Calculations with PBEsol, carried out in VASP, are used to find the pressure at which AlPt (P2_13) has a bulk modulus of 227.78 GPa, to within 2.00 GPa. At settings other than 0, 2.5, 5 and 7.5 GPa, no runs could be done.

At 0 GPa, the first calculation yields 203.70 GPa.

The value from the first run is too low, and that run used the extreme setting. Accordingly, the search continues on the one remaining side with 2.5 GPa, which gives 215.47 GPa.

A straight line fitted through the two latest points meets the target near 5.1 GPa. The closest setting available, 5 GPa, yields 227.08 GPa.

At 5 GPa the value is 227.08 GPa, which satisfies the target. In all, three runs were required.

All runs of this section are collected in the following table in chronological order.

```
pressure (GPa)  bulk modulus (GPa)
0                           203.70
2.5                         215.47
5                           227.08
```